This section determines the strain along [001] under uniaxial stress at which Al3BP2N2 (P-4m2) attains a volume per atom of 12.56 Å³, with a tolerance of 0.01 Å³. All runs use LDA in CP2K. Calculations can be run only at the settings 0, +0.8, +1.6 and +2.4 %.

Starting at 0 %, we obtain 12.52 Å³. The current value is too low. Since stretching a crystal usually gives it more volume, the setting should move accordingly. The next run uses +0.8 %. Its value is 12.56 Å³. This value is close enough to the target of 12.56 Å³. No further run is needed.